**Locating a given mean nearest-neighbour distance among crystals that contain iron**

A search was made among 17 crystals that contain iron for a mean nearest-neighbour distance of 2.48 Å, within 0.03 Å, with each candidate calculated in turn using PBE in the unnamed code. The candidates are listed below together with their mean atomic mass, which was known in advance.

\begin{tabular}{lrr}
\hline
candidate & structure & mean atomic mass (u) \\
\hline
Fe4O5 & Cmcm & 33.7 \\
La2AlFeO6 & R-3 & 45.7 \\
Fe3RuN & C2 & 56.5 \\
MnFe3 & P4/mmm & 55.6 \\
Fe3Co2Ni & P4/mmm & 57.3 \\
Fe2CoPd & I4/mmm & 69.3 \\
InFeCo4NiSb & R-3m & 73.4 \\
ScFeGe & P-62m & 57.8 \\
Fe2SnPbO6 & P4/mmm & 53.4 \\
MnFePd6 & Fm-3m & 93.7 \\
FeF3 & R-3c & 28.2 \\
Al2FeBiO6 & R3 & 41.5 \\
Fe3Pt & Cu3Au type & 90.7 \\
FeSb3 & Im-3 & 105.3 \\
Fe2PtB3 & Cmcm & 56.5 \\
FeCo9 & Amm2 & 58.6 \\
Fe5Co2Pd3 & P4/mmm & 71.6 \\
\hline
\end{tabular}

Among crystals that contain iron, a higher mean atomic mass had been found mostly to go with a larger mean nearest-neighbour distance in earlier results. The search made use of this trend.

For Fe2CoPd, the first candidate, the calculated mean nearest-neighbour distance was 2.60 Å. The value lay above the target, so the search moved to a lower mean atomic mass. For FeCo9, with 58.6 u, the calculation gave 2.48 Å. This crystal matched the target of 2.48 Å, and the search ended after two runs.